The task is to find, among 12 films that contain gallium, one with a minimum direct gap of 0.91 eV, within 0.06 eV. Candidates are calculated one by one with PBE in VASP.

The table lists the mean nearest-neighbour distance of each candidate. The values come from earlier calculations.

```
candidate,crystal structure,film,mean nearest-neighbour distance (Å)
AlGaIn2Sb4(010),Cm,6.8 Å,2.7397
Ga5Sb2As2P(100),Imm2,6.3 Å,2.4840
Al2GaP3(11-20),P3m1,3.9 Å,2.3015
Ga2SbP(110),Pmn2_1,10.7 Å,2.4326
GaAs(110),zinc blende,6.1 Å,2.4785
Al2GaSbAs2(11-20),P3m1,6.3 Å,2.5129
Al3Ga2InSb6(100),C2,20.0 Å,2.6991
Ga5As3P2(110),–,"10 Å, P at the surface",2.4313
AlGa4P5(100),Imm2,7.8 Å,2.3544
ScAlGaN3(010),Imm2,4.4 Å,2.0821
Al2GaAs3(100),I-4m2,10.0 Å,2.4666
Ga3B2SbAs4(11-20),R3m,3.9 Å,2.2364
```

The choice rests on earlier results for films that contain gallium. In these, the minimum direct gap mostly falls as the mean nearest-neighbour distance rises. The search begins with Ga3B2SbAs4(11-20), whose minimum direct gap is 1.36 eV. Too high. Next comes a crystal with a larger mean nearest-neighbour distance, AlGa4P5(100) (2.3544 Å). Result: 1.35 eV. Since the result is too high, the next candidate has a larger mean nearest-neighbour distance. This is Ga5Sb2As2P(100), with 2.4840 Å. Its result: 0.56 eV. By a linear estimate the target lies at a mean nearest-neighbour distance near 2.4266 Å. Among those left, Ga5As3P2(110) is closest (2.4313 Å). Its result: 0.93 eV. That is close enough to 0.91 eV. This crystal is the answer.